This section seeks the shear strain between [1-100] and [0001] for which SiO2 (P3_221) attains a maximum zone-centre phonon frequency without LO shift of 1178.00 cm⁻¹, allowing a deviation of 1.00 cm⁻¹. The maximum zone-centre phonon frequency without LO shift is calculated with r2SCAN using the unnamed code. Runs were possible at 0, +2.25, +4.5 and +6.75 % only, and the discussion below is confined to these settings.

At +2.25 %, the initial calculation yields a value of 1168.97 cm⁻¹.
This value is below the target, and a single run does not reveal in which direction the setting should change. A second calculation is therefore made at +6.75 %, giving 1188.77 cm⁻¹.
A straight line through the last two results reaches the target at about +4.3 %. The nearest available setting is +4.5 %, which gives 1177.71 cm⁻¹.
As this value is within the tolerance of the target, the search is concluded, having required three runs in total.